**Searching crystals that contain bromine for a target shear modulus**

The search covers 12 crystals that contain bromine. The goal is a shear modulus within 1 GPa of 17 GPa, computed with PET-OMAD-S in UPET 0.3.1 for one candidate after another. Known volumes per atom from earlier calculations, one per candidate:

| candidate | structure | volume per atom (Å³) |
|---|---|---|
| KNa3Br4 | Pm-3m | 28.80 |
| In2PBr | Pmn2_1 | 26.40 |
| CsCdIBr2 | P4/mmm | 35.56 |
| Sr3CaBr2N2 | Pm | 22.79 |
| Ca4SiBr4 | P-43m | 34.43 |
| Na4Br3F | Pm-3m | 23.62 |
| CuBr | wurtzite | 21.80 |
| Sn2SbBr | P-6m2 | 30.84 |
| Li3AgBr4 | Pm-3m | 21.19 |
| BaBrF | P4/nmm | 24.65 |
| Ca6Sb3Br2Cl | P31m | 34.07 |
| KHgBr3 | cubic perovskite | 33.19 |

Earlier results for crystals that contain bromine show that those with a larger volume per atom mostly have a lower shear modulus. This guides the choice.

We begin with Sn2SbBr. Its shear modulus comes out as 10 GPa. This is too low, so the next candidate has a smaller volume per atom: BaBrF, at 24.65 Å³. It gives 17 GPa. That matches the target of 17 GPa, and the search among the crystals stops here.